At which share of I replaced by Cl does the formation energy of CsSnI3 (cubic perovskite) reach −1.3254 eV/atom, within 0.0200 eV/atom? Calculations with r2SCAN in VASP should answer this. The available settings are 0, 33.3, 66.7 and 100 %, and no others.

At 66.7 %, the result is −1.4522 eV/atom.

That is too low. One run alone does not tell which way to go, so the next is at 33.3 %. It gives −1.3203 eV/atom.

That is within the tolerance, so the search stops here.

If exactly −1.3254 eV/atom is wanted, interpolation between runs points to about 34.6 %.